### Choice of pressure for a target density in Cd3Te2Se (Imm2)

For Cd3Te2Se (Imm2), the density is to be brought to 6.241 g/cm³, within 0.040 g/cm³, by choice of pressure. Each run is a calculation with PBEsol in VASP. Admissible settings: 0, 2, 4 and 8 GPa. No intermediate values can be computed.

The search begins at 0 GPa, where the value is 5.787 g/cm³. The current result is too low. It is known that pressure raises the density. The search therefore moves to 2 GPa, which yields 6.026 g/cm³. A straight line through the last two runs reaches the target at about 3.8 GPa. The nearest available setting is 4 GPa, which gives 6.236 g/cm³. The deviation from the target 6.241 g/cm³ is within the tolerance. The search ends here.